The formation energy of crystals that contain gallium: looking for a match

We search 14 crystals that contain gallium for a formation energy of -0.32 eV/atom, allowing 0.07 eV/atom either way. One candidate at a time, the formation energy is calculated with vdW-DF-cx in SIESTA. Here are the values of mean nearest-neighbour distance for the candidates, known from earlier calculations.

| candidate | structure | mean nearest-neighbour distance (Å) |
|---|---|---|
| GaInO3 | Cm | 1.984 |
| GaIn3Sb3P | Amm2 | 2.684 |
| Zn2GaCuTe4 | I-42m | 2.599 |
| GaS | R-3m | 2.368 |
| AlGaCu2O4 | P-3m1 | 1.889 |
| GaAgSeS | I2_12_12_1 | 2.404 |
| VGa | P4/mmm | 2.638 |
| AlGa2InSb3As | Cm | 2.614 |
| Ga2In2As3P | P3m1 | 2.512 |
| GaS | NiAs type | 2.648 |
| GaInBiBr | P6_3mc | 2.795 |
| Ga4Sb3P | Amm2 | 2.542 |
| ScAlGaInO6 | R3 | 1.966 |
| GaCuO2 | Cmmm | 1.929 |

We can use what earlier results tell us about crystals that contain gallium. In these, the ones with a larger mean nearest-neighbour distance mostly also have a higher formation energy, and this steers the search. Starting with ScAlGaInO6, we find a formation energy of -2.64 eV/atom. That is too low, so next we take a crystal with a larger mean nearest-neighbour distance: GaInBiBr, whose mean nearest-neighbour distance is 2.795 Å. It gives -0.28 eV/atom. This is the crystal we were looking for.